## Lattice parameter a of HfB2 (P6/mmm) as a function of pressure

The pressure at which HfB2 (P6/mmm) attains a lattice parameter a of 3.0887 Å, within 0.0020 Å, is sought through calculations with PET-OMAD-S in UPET 0.3.1. Results are available solely for 0, 2.5, 5 and 10 GPa.

A first calculation at 0 GPa yields 3.1271 Å. With the current value too high, the search moves to 5 GPa, because pressure usually shortens the lattice parameters. This setting gives 3.1063 Å. A linear estimate places the target at about 9.2 GPa. The run at the nearest setting, 10 GPa, yields 3.0873 Å. This is within the tolerance of the target, and the search ends.